A target change in volume per atom among point defects in crystals that contain molybdenum

Which of these 12 point defects in crystals that contain molybdenum has a change in volume per atom of 3.0 %, give or take 0.1 %? We go through them one by one, computing the change in volume per atom with EAM in LAMMPS.

To start with, this is the distance to the site's neighbours of each candidate from earlier calculations:

| candidate | crystal structure | defect | mean distance to neighbours (Å) |
|---|---|---|---|
| Ta2WMo2 | I4mm | 10% Pb | 2.9030 |
| W4Mo | R-3m | Ti-doped, cell of 35 atoms | 2.7467 |
| TiMo7 | Cmmm | Ta-doped, cell of 32 atoms | 2.7350 |
| WMo5 | P2/m | 25% Ta | 2.7359 |
| Ta5W4Mo | P4/mmm | Zr-doped, cell of 40 atoms | 2.8327 |
| W3Mo2 | I4/mmm | Ta-doped, cell of 25 atoms | 2.7424 |
| W2Mo5 | C2/m | Ta-doped, cell of 28 atoms | 2.7436 |
| TaW3Mo2 | Cm | 16.7% Zr | 2.7786 |
| ZrMo2 | cubic Laves | Ni-doped, cell of 24 atoms | 2.6008 |
| Ti2Mo5 | Fmmm | 5% Ta | 2.7587 |
| W5Mo | Cmmm | 20% Ta | 2.7795 |
| AlPtMo6 | Pm-3 | Cu-doped, cell of 32 atoms | 2.8112 |

Earlier results for point defects in crystals that contain molybdenum show that a larger distance to the site's neighbours mostly goes with a larger change in volume per atom, and we use that to pick the next candidate. We start with Ti-doped W4Mo, and its change in volume per atom comes out as 0.3 %. The value is too low. The next choice is therefore Zr-doped Ta5W4Mo, which has a larger distance to the site's neighbours of 2.8327 Å, and its result is 0.5 %. We're below the target, so we pick Ta2WMo2 with 10% Pb, whose distance to the site's neighbours of 2.9030 Å is larger. That gives 3.0 %. So this is the crystal we were looking for.